# Worked exercise: searching crystals of space group I-4 that contain oxygen for a given maximum zone-centre phonon frequency without LO shift

Our target is a maximum zone-centre phonon frequency without LO shift of 719.4 cm⁻¹, with a tolerance of 9.0 cm⁻¹. The candidates are 9 crystals of space group I-4 that contain oxygen. We compute their maximum zone-centre phonon frequencies without LO shift one by one with MACE-MPA-0+D3(BJ) in MACE. For all candidates, the mean atomic mass is known in advance. The values are as follows.

```
candidate   mean atomic mass (u)
BaTiSnPbO6                    61
BaZrHfPbO6                    71
KLaAu4O8                      78
BaCaTiSnO6                    44
NaLaAu4O8                     77
Hf2SiGeO8                     49
HfGe2SnO8                     48
Mg4NbAlO8                     25
SiGeSn2O8                     39
```

Earlier results give us a guide for crystals of space group I-4 that contain oxygen. In them, the mean atomic mass and the maximum zone-centre phonon frequency without LO shift mostly move in opposite directions. So a higher mean atomic mass points to a lower maximum zone-centre phonon frequency without LO shift.

We start with SiGeSn2O8. The calculation gives 838.7 cm⁻¹. The last result lies above the target. We pick BaTiSnPbO6, since its mean atomic mass of 61 u is higher. Its result is 721.7 cm⁻¹. The value matches the target within the tolerance. This crystal is the one sought, found after two runs.